We searched 10 crystals of space group I-4m2 that contain oxygen for a crystal whose elastic constant C11 equals 362 GPa to within 7 GPa, calculating one candidate at a time with SevenNet-0 in SevenNet.

The table below gives the formation energy for each candidate, as obtained in previous calculations.

```
candidate	formation energy (eV/atom)
CsKNClO8	-0.51
LaGdAs2O8	-2.39
ZrTiSiSnO8	-2.48
La3Si2N3O4	-2.23
Zr2SiGeO8	-2.81
LaGdP2O8	-3.05
TaInSi2O8	-2.49
ZrHfSiGeO8	-2.87
Zn4CdO5	-1.37
YTaSi2O8	-2.96
```

The choice was guided by earlier results for crystals of space group I-4m2 that contain oxygen, in which a higher formation energy mostly went with a lower elastic constant C11. The initial candidate, CsKNClO8, gave an elastic constant C11 of 34 GPa. The next candidate, YTaSi2O8, was chosen for its lower formation energy of −2.96 eV/atom, because the previous value was too low. It gave 363 GPa. With this result, the crystal that was looked for had been found.